The task in this entry is to find, among 9 crystals that contain bismuth, one whose effective electron mass is 0.41 mₑ within 0.05 mₑ. Each candidate is calculated separately with r2SCAN in VASP 6.6.1.

The band gap of each candidate is known from earlier calculations and is listed below.

```
candidate	band gap (eV)
YBi2ClO4 (P4/mmm)	1.837
LiBiTe2 (I4_1/amd)	0.462
ZrCoBi (half-Heusler)	1.134
K3Na3Bi2 (P-6m2)	0.354
CsBiF6 (R-3)	3.770
Sr2AlBiO6 (Fm-3m)	0.661
GaBiO3 (cubic perovskite)	1.770
Ca2NbBiO6 (I4/m)	2.339
TaBi2AsO8 (P2/c)	3.847
```

Earlier results for crystals that contain bismuth show that those with a larger band gap mostly have a larger effective electron mass, and I use this to guide the choice. The first candidate is ZrCoBi, and its effective electron mass comes out as 1.55 mₑ. Since the result lies above the target, I choose a candidate with a smaller band gap. It is K3Na3Bi2 (0.354 eV), and the result is 0.06 mₑ. The linear estimate through the last two points is a band gap of 0.537 eV. The nearest candidate still open is LiBiTe2, with 0.462 eV. The result is 0.06 mₑ. Since the result lies below the target, I choose a candidate with a larger band gap. It is Sr2AlBiO6 (0.661 eV), and the result is 0.21 mₑ. After four runs, I have not found a suitable crystal. The results and the search rule place the band gap of the wanted crystal between 0.661 eV and 1.134 eV, and no candidate left untried lies in that interval. The nearest value I obtained was 0.21 mₑ, for Sr2AlBiO6.